## Finding the biaxial strain in the (001) plane that gives LaS (rock salt) a target phonon-limited resistivity at 300 K

For LaS (rock salt), find the biaxial strain in the (001) plane that gives a phonon-limited resistivity at 300 K of 17.2 μΩ cm, to within 0.1 μΩ cm. You compute each setting with r2SCAN in the unnamed plane-wave code. You can run the calculation only at -2.4, -1.6, -0.8 and 0 %.

You start at 0 % and obtain 18.2 μΩ cm. The first value is too high, and the setting behind it already lies at the edge of the range. The remaining candidates all lie on one side, and -1.6 % comes next. It yields 16.4 μΩ cm. A straight line through the two latest points meets the target at roughly -0.89 %. At -0.8 %, the nearest setting, the result is 17.2 μΩ cm. The value is within the tolerance, and the search ends after three runs.